**Determination of the thickness of a film with (11-20) faces required for a target mean nearest-neighbour distance in CrN (WC type)**

Calculations at the PET-OMat-S level with UPET were used to find the thickness of a film with (11-20) faces for which the mean nearest-neighbour distance of CrN (WC type) equals 1.960 Å to within 0.001 Å. The search is limited to the values 4, 5.3, 6.6 and 7.9 Å, at which calculations can be performed.

A value of 1.958 Å resulted from the initial run at 6.6 Å. A second run at 4 Å was made to determine the direction, since the first value was too low. It yielded 1.927 Å. The last step went in the wrong direction, so 7.9 Å, on the other side, was tried next. It gave 1.960 Å. The target of 1.960 Å is thus met within the tolerance, and the search was concluded after three runs.